## Searching among crystals of four elements for a chosen isotopically pure lattice thermal conductivity at 300 K

An isotopically pure lattice thermal conductivity at 300 K of 3.6 W/(m K), within 0.5 W/(m K), is the target. The 14 candidates are crystals of four elements, and each is calculated individually with PBEsol in VASP 6.6.1. Earlier calculations give the transverse speed of sound of every candidate. These values are collected in the table below.

| candidate | transverse speed of sound (km/s) |
|---|---|
| CaCdC2O6 (R-3) | 2.950 |
| Sc2Al2InN5 (C2/m) | 5.160 |
| Mg2Zn2CdTe5 (I-4m2) | 1.789 |
| Mg2Zn2CdSe5 (I-4m2) | 2.043 |
| YScAl2N4 (R-3m) | 5.159 |
| LiGeBS4 (I-4) | 2.854 |
| ZnGaAgSe3 (Cm) | 1.964 |
| ScAl2GaN4 (R3m) | 5.618 |
| CdAg2SnTe4 (I-42m) | 1.480 |
| Mg2Zn2TeS3 (P3m1) | 2.342 |
| Cd5TeSeS3 (R3m) | 1.711 |
| AlGaIn2Sb4 (R3m) | 2.111 |
| Al2InSbP2 (Imm2) | 2.933 |
| Zn2AlCuS4 (I-42m) | 3.011 |

Earlier results for crystals of four elements point to a relation between transverse speed of sound and isotopically pure lattice thermal conductivity at 300 K. A higher transverse speed of sound mostly comes with a higher isotopically pure lattice thermal conductivity at 300 K. The search is guided by this relation.

The first calculation is for Mg2Zn2CdSe5. It yields an isotopically pure lattice thermal conductivity at 300 K of 6.8 W/(m K). The result is above the target. The next candidate, Cd5TeSeS3, has a lower transverse speed of sound of 1.711 km/s and gives 3.3 W/(m K). The target was 3.6 W/(m K), and this result lies within the tolerance. This crystal is therefore the one that was sought.